This page records a search for the biaxial strain in the (001) plane that brings the mean nearest-neighbour distance of LiCl (rock salt) to 2.526 Å (tolerance 0.003 Å), using PBE as implemented in GPAW. The available settings are limited to 0, +1.2, +2.4 and +3.6 %.

Starting at 0 %, the calculation returns 2.572 Å.

The value from the first run, taken at an end of the range, was too high. Since the search cannot go further in that direction, it proceeds to +2.4 %, where the value is 2.525 Å.

As this lies within the tolerance around the target value, 2.526 Å, the search stops here after two runs.